### Matching a set effective hole mass across crystals of three elements

This entry searches 9 crystals of three elements for an effective hole mass of 0.21 mₑ. A deviation of 0.04 mₑ is accepted. Each candidate is calculated in turn with PBE in VASP. Each candidate has a minimum direct gap from earlier calculations. These values are collected in the table.

```
candidate,minimum direct gap (eV)
Rb3Au3Sb2 (R-3m),1.21
MgSeO (R3),1.52
Zn5Te4S (R3m),0.49
MgSiO3 (P2_1/c),4.64
GaIn2P3 (C222_1),0.72
LaLuO3 (R-3c),4.42
HfSO (P2_13),3.56
Na3I2Cl (P-3m1),3.29
CaSnS2 (R-3m),1.27
```

For crystals of three elements, the minimum direct gap and the effective hole mass tend to rise together. A larger minimum direct gap usually means a larger effective hole mass. The search uses this pattern. For Rb3Au3Sb2, the first candidate, the effective hole mass is 0.48 mₑ. This is above the target. The next candidate should have a smaller minimum direct gap. The choice is GaIn2P3 (0.72 eV), which gives 0.18 mₑ. This crystal meets the target of 0.21 mₑ. The search ends here.